Matching a wanted density of states near the Fermi level within crystals that contain scandium

The task is to find, among 11 crystals that contain scandium, a crystal whose density of states near the Fermi level is 0.477 states/eV per atom within 0.020 states/eV per atom. Calculations with PBE in VASP treat one candidate after another.

The table lists the mean nearest-neighbour distance of every candidate, taken from earlier calculations.

| candidate | structure | mean nearest-neighbour distance (Å) |
|---|---|---|
| ScTiSO6 | P312 | 1.835 |
| ScSe | rock salt | 2.741 |
| ScGa2Mo | Pmm2 | 2.798 |
| ScBN2 | Pmmn | 1.660 |
| ScPd3 | Cu3Au type | 2.834 |
| ScMn5Sn2C2 | I4/mmm | 2.212 |
| ScSbSe3 | Immm | 2.743 |
| ScNbH2 | Pmmm | 1.949 |
| SrSc2NbO6 | R32 | 2.016 |
| ScFe5 | P6/mmm | 2.477 |
| Sc2SiPb | Pmn2_1 | 2.783 |

The choice of candidate follows a pattern seen earlier for crystals that contain scandium. Where the mean nearest-neighbour distance is larger, the density of states near the Fermi level is mostly higher as well.

The first candidate is ScPd3, with a density of states near the Fermi level of 0.645 states/eV per atom. Too high. The next candidate should have a smaller mean nearest-neighbour distance, so we take ScFe5 (2.477 Å). Its result is 0.910 states/eV per atom. The result for ScFe5 moved away from the target, against the rule of thumb. So the mean nearest-neighbour distance is not all that counts, and the search continues. To lower the result, we choose ScTiSO6, whose mean nearest-neighbour distance of 1.835 Å is smaller. The calculation gives 0.417 states/eV per atom. A straight line through the last two results puts the target at a mean nearest-neighbour distance of about 1.913 Å. Of the remaining candidates, ScNbH2 comes nearest, with 1.949 Å, and it gives 0.463 states/eV per atom. This crystal is therefore the one sought, and the search ends after four runs.